# Using biaxial strain in the (0001) plane to adjust the minimum direct gap of CaMg2Sb2 (P-3m1)

Calculations with GLLB-SC in GPAW are used to answer one question: at which biaxial strain in the (0001) plane does CaMg2Sb2 (P-3m1) reach a minimum direct gap of 2.226 eV, within 0.030 eV? The atomic positions and cell shapes had already been relaxed with PBEsol. The present calculations start from those structures. The available settings are limited to 0, +1, +2 and +3 %. Other settings cannot be computed.

A first calculation at 0 % gives 2.447 eV.

The first setting tried was the outermost one available. The value it produced was too high. Only one direction is left open. The next run uses +2 % and returns 1.980 eV.

The last two runs define a straight line. It meets the target at about +0.9 %, so we take the nearest setting, +1 %. The result is 2.206 eV.

This is within the tolerance of the target, so the search ends after three runs.